## Selecting among point defects in crystals that contain carbon by change in volume per atom

The search covers 10 point defects in crystals that contain carbon for a change in volume per atom of 3.63 % ± 0.10 %. Each candidate is calculated separately with PET-MAD-S 1.6 in UPET.

Earlier calculations provide the following distances to the site's neighbours for the candidates.

| candidate | crystal structure | defect | mean distance to neighbours (Å) |
|---|---|---|---|
| Hf2Ta2CN3 | P-6m2 | Mo-doped, cell of 32 atoms | 2.2855 |
| NbInC2 | P6_3mc | P-doped, cell of 32 atoms | 2.4299 |
| Nb6C5 | C2/m | 6.67% B | 2.2518 |
| Hf3TiC4 | C2/m | Nb-doped, cell of 32 atoms | 2.2643 |
| Ge2Sn2C | Cm | 12.5% In | 2.2870 |
| TaMoCN | R3m | B-doped, cell of 28 atoms | 2.2559 |
| HfTa4C5 | C2/m | B-doped, cell of 30 atoms | 2.2347 |
| Ta3CN2 | R32 | Bi-doped, cell of 24 atoms | 2.4421 |
| Hf3Nb3C5 | Cm | 20% B | 2.2928 |
| HfC | rock salt | V-doped, cell of 32 atoms | 2.2289 |

Earlier results for point defects in crystals that contain carbon show that those with a larger distance to the site's neighbours mostly have a larger change in volume per atom. This guides the choice of the next candidate.

Starting with Ge2Sn2C with 12.5% In, the calculated change in volume per atom is -0.05 %. To raise the value, Bi-doped Ta3CN2 (distance to the site's neighbours 2.4421 Å, so larger) is tried: 3.65 %. That meets the target within the tolerance. This crystal is the one sought, and the search ends here.